The task is to find, among 15 point defects in crystals that contain indium, a crystal whose defect formation energy is 1.27 eV within 0.10 eV. We use PBEsol in GPAW and calculate one candidate after the other.

Earlier calculations give the maximum shift of a host atom of each candidate, listed in the table below.

| candidate | crystal structure | defect | max. shift of a host atom (Å) |
|---|---|---|---|
| Li2InAg | F-43m | Ag vacancy, cell of 31 atoms | 0.09 |
| In2GeTe4 | – | Ge vacancy, sheet, cell of 27 atoms | 0.33 |
| InCuSe2 | I-42d | Cu vacancy, cell of 31 atoms | 0.12 |
| GaInPt | half-Heusler | Pt-on-Ga antisite, cell of 24 atoms | 0.06 |
| Zn2InCuSe4 | I-42m | Zn vacancy, cell of 31 atoms | 0.17 |
| Sc3In | Cu3Au type | Sc vacancy, cell of 31 atoms | 0.12 |
| Al2GaInSe6 | R3 | Se vacancy (site 1 of 2), cell of 29 atoms | 1.15 |
| In2TeSe | R-3m | In vacancy, cell of 27 atoms | 0.14 |
| AlInP2 | P-4m2 | P vacancy, cell of 31 atoms | 0.48 |
| AlIn2SbP2 | Imm2 | In-on-Al antisite, cell of 30 atoms | 0.15 |
| Al2InAsP2 | Imm2 | As-on-In antisite, cell of 30 atoms | 0.07 |
| AlInCu2O4 | P-3m1 | In-on-Al antisite, cell of 32 atoms | 0.16 |
| GaInS3 | R32 | Ga-on-In antisite, cell of 30 atoms | 0.12 |
| Al3InP4 | P-43m | In-on-P antisite, cell of 32 atoms | 0.24 |
| AlInAsP | Pmm2 | As vacancy, cell of 31 atoms | 0.53 |

Among point defects in crystals that contain indium, earlier results show the defect formation energy mostly rising with the maximum shift of a host atom: a larger maximum shift of a host atom usually means a higher defect formation energy. This guides the search.

The first candidate is the Pt-on-Ga antisite in GaInPt, and its defect formation energy comes out as 0.52 eV. Too low. Next is the In-on-P antisite in Al3InP4, whose maximum shift of a host atom is larger, at 0.24 Å. Its result is 3.86 eV. From a linear estimate based on the last two runs, the target should lie at a maximum shift of a host atom near 0.10 Å. The closest candidate left is the Ag vacancy in Li2InAg, with 0.09 Å. Its result is 1.24 eV. This is within the tolerance, so this crystal is the one we were looking for.